A screen of crystals of space group P3_121 for a chosen minimum optical phonon frequency

To find a crystal with a minimum optical phonon frequency of 200 cm⁻¹ (tolerance 6 cm⁻¹) among 9 crystals of space group P3_121, we calculated candidates individually with PBEsol in Quantum ESPRESSO. Already known for all candidates, the mean atomic mass is shown below.

| candidate | mean atomic mass (u) |
|---|---|
| HgSe | 139.8 |
| GeO2 | 34.9 |
| B2O3 | 13.9 |
| CdF2 | 50.1 |
| BeH2 | 3.7 |
| SnO2 | 50.2 |
| Ga2O3 | 37.5 |
| Al2O3 | 20.4 |
| ZnF2 | 34.5 |

For crystals of space group P3_121, earlier results indicate that the minimum optical phonon frequency is mostly lower where the mean atomic mass is higher. This served as a guide in the search.

1. For HgSe, the first candidate, the calculated minimum optical phonon frequency is 26 cm⁻¹.
2. Next, Ga2O3 was chosen for its lower mean atomic mass of 37.5 u, since the previous value was too low. It yields 78 cm⁻¹.
3. The result falls short of the target. Moving to a lower mean atomic mass, we calculated BeH2 (3.7 u) and obtained 242 cm⁻¹.
4. Assuming a linear relation between the last two points, the target corresponds to a mean atomic mass of roughly 12.4 u. Among the candidates left, B2O3 is closest at 13.9 u, and it yields 114 cm⁻¹.

With the results in hand and the search rule applied, the wanted crystal is expected to have a mean atomic mass between 3.7 u and 13.9 u. Among the candidates not yet tried, none lies in that range, and the search therefore ends here. The closest value was found for BeH2, namely 242 cm⁻¹.